Matching a prescribed maximum zone-centre phonon frequency without LO shift within crystals of three elements

This section identifies which of 12 crystals of three elements has a maximum zone-centre phonon frequency without LO shift of 237 cm⁻¹, within 20 cm⁻¹. The maximum zone-centre phonon frequency without LO shift is calculated for one candidate at a time with PET-OMat-S in UPET.

Each candidate's bulk modulus has been determined in earlier calculations. The values are as follows.

| candidate | structure | bulk modulus (GPa) |
|---|---|---|
| NbCo4W | P-6m2 | 214.82 |
| HgPb2Te3 | Imm2 | 18.18 |
| SiSn2Pb | Pmm2 | 37.79 |
| Zr3HfN4 | P4/mmm | 240.17 |
| Co2IrSi6 | P-3m1 | 142.01 |
| ZrNbSi2 | Pmc2_1 | 159.35 |
| Nb2W2C3 | I4/mmm | 285.52 |
| CoRuB | Fmmm | 258.50 |
| In2Pd9Sn | P-3m1 | 140.94 |
| TaNb3N4 | P-6m2 | 331.20 |
| LiCu4S4 | P-3m1 | 52.10 |
| In5Sb4As | R3m | 39.82 |

Earlier calculations on crystals of three elements indicate that bulk modulus and maximum zone-centre phonon frequency without LO shift mostly rise together: a higher bulk modulus usually accompanies a higher maximum zone-centre phonon frequency without LO shift. The candidates are chosen accordingly.

1. Calculated first, LiCu4S4 has a maximum zone-centre phonon frequency without LO shift of 433 cm⁻¹.
2. A result above the target calls for a crystal with a lower bulk modulus. The next candidate, HgPb2Te3 (18.18 GPa), gives 122 cm⁻¹.
3. A linear estimate from the last two results puts the target near a bulk modulus of 30.72 GPa. The nearest remaining candidate is SiSn2Pb, at 37.79 GPa, which yields 289 cm⁻¹.

The search ended without a match. The results so far and the rule that guided the search place the wanted crystal at a bulk modulus between 18.18 GPa and 37.79 GPa, but none of the untried candidates lies in that range. The closest result was that of SiSn2Pb, at 289 cm⁻¹.